The task: find, among 8 crystals with the zinc-blende structure, one with a minimum direct gap of 1.041 eV, to within 0.100 eV. Each candidate is calculated separately with PBE+D3(BJ) in GPAW. The atomic positions and cells were first relaxed with PBE. Each candidate has a known mean atomic mass, as follows:

| candidate | mean atomic mass (u) |
|---|---|
| CdS | 72 |
| InP | 73 |
| BAs | 43 |
| BeS | 21 |
| AlSb | 74 |
| ZnTe | 96 |
| SiC | 20 |
| GaN | 42 |

Earlier results for crystals with the zinc-blende structure give a useful rule. A higher mean atomic mass mostly comes with a smaller minimum direct gap. So the mean atomic mass guides the choice.

The first candidate is BAs. Its minimum direct gap comes out at 3.420 eV.

Above the target. Next candidate: AlSb, with a higher mean atomic mass of 74 u. Result: 1.256 eV.

This is too high. So the next crystal should have a higher mean atomic mass. We take ZnTe, with mean atomic mass 96 u. It gives 1.086 eV.

So the search ends with this crystal, close enough to 1.041 eV.